At which biaxial strain in the (100) plane does the density of Co5Ir (Amm2) come to 11.59 g/cm³, within 0.03 g/cm³? Runs with SevenNet-l3i5 in SevenNet were made to find out. The set of settings was fixed in advance at -2, -1, 0, +1 and +2 %, so runs could be made at these values only.

At −2 %, the first run gave 11.93 g/cm³. With the value so far too high, the search moved to the side indicated by the physics, because stretching a crystal usually lowers its density. The run at −1 % gave 11.75 g/cm³. The last two runs, joined by a straight line, met the target near −0.1 %. The next run used 0 %, as near as was available, and gave 11.58 g/cm³. The value lay within the tolerance, which ended the search.

A record of all runs, in the order in which they were performed, is given below.

```
strain (%),density (g/cm³)
-2,11.93
-1,11.75
0,11.58
```